### Going through films with (001) faces that contain oxygen to match an ionisation energy

The goal is to find, among 10 films with (001) faces that contain oxygen, one with an ionisation energy of 8.2 eV to within 0.1 eV. We compute the ionisation energy candidate by candidate, using MS2 in VASP 6.6.1. Just so it's clear where the structures come from, they had been relaxed with PBEsol beforehand, not with the method used for these values. Earlier calculations have the band gap for all the candidates, listed below.

| candidate | crystal structure | film | band gap (eV) |
|---|---|---|---|
| Si5S2O8(001) | – | 9 Å, S at the surface | 3.4 |
| ZnO(001) | rock salt | 10.7 Å | 0.8 |
| SiO2(001) | P4_12_12 | 8.8 Å | 4.0 |
| MgTa2O6(001) | P4_2/mnm | 18.4 Å | 2.9 |
| HfO2(001) | P2_1/c | 10.3 Å | 3.9 |
| Si5Se2O8(001) | – | 9 Å, Se at the surface | 2.8 |
| RbTcO4(001) | I4_1/a | 6.5 Å | 3.9 |
| MgZnO2(001) | – | 11 Å, Zn at the surface | 1.5 |
| HfTiO4(001) | P2_1 | 5.0 Å | 2.9 |
| WPbO4(001) | I4_1/a | 6.0 Å | 2.7 |

Going by earlier results for films with (001) faces that contain oxygen, those whose band gap is larger mostly have an ionisation energy that is higher. That steers the next pick.

We start with HfO2(001), whose ionisation energy comes out as 7.2 eV.

This undershoots. The search turns to SiO2(001), whose band gap is larger at 4.0 eV. The result is 8.2 eV.

So this is the crystal we were looking for.